Using SOGGA11 in VASP, I searched for the biaxial strain in the (001) plane that brings the density of CuAuPd4Sn2 (Pmmm) to 11.47 g/cm³, within 0.02 g/cm³. The available settings are -4.5, -3, -1.5 and 0 %. No runs are possible between or beyond these values.

The first run, at -3 %, gave 11.70 g/cm³. At this point the result was too high. It is known that stretching a crystal usually lowers its density, and that told me which side to search on. The next setting was 0 %, with a result of 11.47 g/cm³. Since this lies within the tolerance, no further runs were needed. The search took two runs in total.